## How to pick, from crystals of three elements, a crystal with a given shear modulus

Suppose we need a crystal with a shear modulus of 15 GPa, within 2 GPa, and we have 9 crystals of three elements to choose from. The shear modulus is calculated with MACE-MPA-0 in MACE, one candidate at a time.

Earlier calculations have already provided the volume per atom for every candidate, as shown in the table below.

\begin{tabular}{lrr}
\hline
candidate & structure & volume per atom (Å³) \\
\hline
Pb2SeS & R-3m & 28.7 \\
MnCoPd2 & Cm & 14.3 \\
CoNiCu2 & P2/c & 11.4 \\
ThSiO4 & I4\_1/amd & 13.8 \\
HfSiC2 & P6\_3mc & 13.5 \\
BaSrPt10 & P6/mmm & 19.6 \\
Na5InGe2 & P2\_1/m & 28.4 \\
RhIr3O8 & P2/m & 11.1 \\
ZrSiO4 & F-43m & 24.1 \\
\hline
\end{tabular}

A helpful pattern comes from earlier results for crystals of three elements: when the volume per atom is larger, the shear modulus is mostly lower. We use this to decide where to look.

Our first choice is ThSiO4. Its shear modulus turns out to be 61 GPa.

This is too high, so we next try a crystal with a larger volume per atom: Na5InGe2, whose volume per atom is 28.4 Å³. It gives 10 GPa.

This is too low, so we next try a crystal with a smaller volume per atom: ZrSiO4, whose volume per atom is 24.1 Å³. It gives 16 GPa.

That is close enough to 15 GPa, which makes this crystal the one we wanted. We needed three runs to find it.